The task is to find, among 11 crystals that contain aluminium, a crystal with an effective hole mass of 0.125 mₑ within 0.030 mₑ. We calculate one candidate after another with PBEsol, using VASP. The table below lists the minimum direct gap for each candidate, taken from earlier calculations.

```
candidate    structure  minimum direct gap (eV)
AlGa5N6           P3m1                    2.139
AlGa3P4           Amm2                    1.493
LaAl2SbO6        I-42m                    1.887
AlGa2SbAs2        Imm2                    0.393
AlGa2B3N6           Cm                    3.679
AlGa4As4P         Imm2                    0.897
YAlN2             Pmmn                    0.940
MgAl2Se4        spinel                    1.770
TaAlSi2O8        I-4m2                    4.331
CaAlInTe2S2         C2                    2.248
Sc2AlInN4           Cm                    1.539
```

Earlier results for crystals that contain aluminium show that those with a larger minimum direct gap mostly have a larger effective hole mass. I use this to guide the choice.

We begin the search with MgAl2Se4. Its effective hole mass comes out as 0.616 mₑ. Since the last value is too high, the next candidate is AlGa2SbAs2, with a smaller minimum direct gap of 0.393 eV. We obtain 0.084 mₑ. The last two results suggest, by a straight line, a minimum direct gap of about 0.499 eV for the target. Among the candidates left, AlGa4As4P (0.897 eV) is nearest, and its result is 0.138 mₑ. The search stops here, after three runs, because this crystal meets the target closely enough.